A wanted minimum direct gap and where to find it among crystals that contain gallium

The question is which of 10 crystals that contain gallium has a minimum direct gap of 4.3 eV within 0.1 eV. To answer it, we calculate the minimum direct gap with HSE06 in the unnamed plane-wave code, taking the candidates one by one. Before these calculations were made, the crystal structures had been relaxed with a different method, r2SCAN. To steer the search we use the mean atomic mass, which is already known for every candidate, as shown in the table below.

```
candidate	structure	mean atomic mass (u)
GaP	zinc blende	50.35
NbGaF6	R-3	34.58
HfZnGa2N4	I-42m	54.92
Ga5SbAs3P	R3m	72.61
Ga7Sb2As2P3	R3m	69.60
AlGa3P4	Amm2	45.01
Ga2In3N5	Imm2	55.39
Mg2GaIn3O8	R-3m	42.20
Ga3In4AsP6	Cm	66.37
GaCuHg2S4	I-4	82.84
```

Our choice is guided by earlier results for crystals that contain gallium, in which a higher mean atomic mass mostly went along with a smaller minimum direct gap.

The search opens with HfZnGa2N4, whose calculated minimum direct gap is 3.9 eV.

As the last result is too low, we pick GaP, whose mean atomic mass of 50.35 u is lower, and find 2.8 eV.

The result for GaP moved away from the target, against the rule of thumb, so the mean atomic mass is evidently not all that counts. We nevertheless continue the search. To raise the result, a candidate with a lower mean atomic mass is selected: NbGaF6 (34.58 u), giving 4.4 eV.

This crystal thus meets the target of 4.3 eV within the tolerance, and the search is complete after three runs.